We search 11 crystals that contain bismuth for an effective hole mass of 1.04 mₑ, within 0.04 mₑ. Each candidate is calculated in turn with r2SCAN+rVV10 in VASP. Earlier calculations provide the minimum direct gap for each candidate, as listed in the table.

```
candidate	structure	minimum direct gap (eV)
BiSbSe3	R3m	0.36
BiSeI	Pnma	1.85
GeBiSbSe4	R3m	0.35
GeBi3SbTe7	P3m1	0.66
GeBiSbTe4	Pm	0.37
AlBiO3	R3c	3.40
PbBi2Te4	R-3m	0.83
GeBiSbTe4	C2/m	0.57
NbFeBi	half-Heusler	1.54
GeBiSb3Se7	P3m1	0.31
BiSBr	Pnma	2.33
```

The choice follows a trend seen in earlier results for crystals that contain bismuth. Those with a larger minimum direct gap mostly have a larger effective hole mass.

The search begins with AlBiO3, which gives an effective hole mass of 1.73 mₑ. The value exceeds the target. A smaller minimum direct gap is called for. BiSeI has 1.85 eV and gives 0.75 mₑ. The last two results define a straight line. It meets the target at a minimum direct gap of about 2.31 eV. BiSBr, at 2.33 eV, is nearest among those left. It yields 1.09 mₑ. No crystal was found. The window for the minimum direct gap was 1.85 eV to 2.33 eV. This window follows from the data and from the rule behind the search. None of the untried candidates falls inside it. The closest result was 1.09 mₑ, for BiSBr.